Our goal is a crystal with an ionisation energy of 7.50 eV, within 0.10 eV, among 15 films with (001) faces. With LDA in CP2K, we calculate one candidate at a time until we find one.

For every candidate the mean nearest-neighbour distance is known from earlier calculations, and the table below summarises these values.

| candidate | crystal structure | film | mean nearest-neighbour distance (Å) |
|---|---|---|---|
| PbS(001) | rock salt | 11.7 Å | 2.684 |
| SiGeO4(001) | P2_1/c | 9.3 Å | 1.720 |
| SnO2(001) | Pbcn | 10.5 Å | 1.995 |
| Al2Ge2O7(001) | C2/c | 4.6 Å | 1.679 |
| Sc2InN3(001) | Immm | 9.6 Å | 2.124 |
| CdBiS2Cl(001) | Pnma | 6.3 Å | 2.593 |
| AlN(001) | rock salt | 8.1 Å | 1.991 |
| KClO4(001) | – | 7 Å, O at the surface | 1.668 |
| Ge2PbSe3(001) | – | 9 Å, Ge at the surface | 2.763 |
| KSClO3(001) | – | 7 Å, S at the surface | 1.749 |
| AlGaInN3(001) | P2_1 | 9.8 Å | 1.886 |
| KCl(001) | rock salt | 15.6 Å | 3.038 |
| Ti3SeO5(001) | – | 14 Å, Se at the surface | 1.876 |
| NaSbO2(001) | C2/c | 8.7 Å | 2.053 |
| ScInN2(001) | I4_1/amd | 9.1 Å | 2.191 |

We can guide the search with a trend seen in earlier results for films with (001) faces: where the mean nearest-neighbour distance is larger, the ionisation energy is mostly lower.

Our first choice is Al2Ge2O7(001). Its ionisation energy is 6.69 eV. The result lies below the target. Following the rule of thumb, we pick a crystal whose mean nearest-neighbour distance is smaller, namely KClO4(001) (1.668 Å), and obtain 7.50 eV. This matches the target of 7.50 eV, so the search stops after two runs.